Setting the biaxial strain in the (001) plane to obtain a given minimum direct gap for Sc2GaInN4 (P2_1/m)

Using PBEsol in the unnamed plane-wave code, we determine the biaxial strain in the (001) plane at which Sc2GaInN4 (P2_1/m) attains a minimum direct gap of 1.294 eV, to within 0.006 eV. We compute this quantity only at -2.4, -1.6, -0.8 and 0 %.

At -2.4 %, the calculation yields 1.253 eV.

The search starts at one end of the range, where the value turns out too low. The remaining settings all lie on one side, and the run with -1.6 % returns 1.296 eV. With this value inside the tolerance around the target of 1.294 eV, the search concludes.